At what strain along [110] under uniaxial stress does the uniaxial stress of TaAl3 (I4/mmm) equal 3.1 GPa to within 0.6 GPa? This is determined by PBEsol calculations in the unnamed plane-wave code. Only the settings -2, -1, +1 and +2 % can be computed.

The first run, at +2 %, gives 5.6 GPa.

It is known that more stretching needs more tensile stress. With the present value too high, the next run uses +1 % and gives 2.9 GPa.

The result lies within the tolerance, so the search ends here.